Which biaxial strain in the (0001) plane brings ZrHf2Se3S3 (P3m1) to the target band gap?

This part looks for the biaxial strain in the (0001) plane that gives ZrHf2Se3S3 (P3m1) a band gap of 0.758 eV, within 0.020 eV. All runs use r2SCANh in VASP. The crystal structures used here had been relaxed beforehand with r2SCAN+D3(BJ). We can only run the calculation at -1.5, -0.75, 0, +0.75 and +1.5 %.

To begin with, we calculate at 0 % and get 0.988 eV. The value is too high. With a single run we cannot yet tell the direction, so the next run is at +1.5 %, which gives 1.215 eV. From a straight line through the two latest points, the target should lie near -1.52 %. At -1.5 %, the nearest available setting, we get 0.748 eV. This is close enough to the target of 0.758 eV, and the search ends after three runs.